The aim is to find the thickness of a film with (001) faces at which the mean nearest-neighbour distance of VC (rock salt) reaches 2.0085 Å, to within 0.0004 Å. The mean nearest-neighbour distance is calculated with PET-MAD-S 1.6 in UPET. Calculations are available only at the following settings: 6.3, 10.4, 14.6 and 18.8 Å.

A first calculation at 14.6 Å gives 2.0222 Å. Too high so far. To find out which way to move, a second run is made at 18.8 Å, and it yields 2.0310 Å.

The step went the wrong way. A run on the other side, at 10.4 Å, yields 2.0093 Å. The change was in the right direction but too small. Going on to 6.3 Å gives 2.0083 Å. As this falls within the tolerance, the search is complete.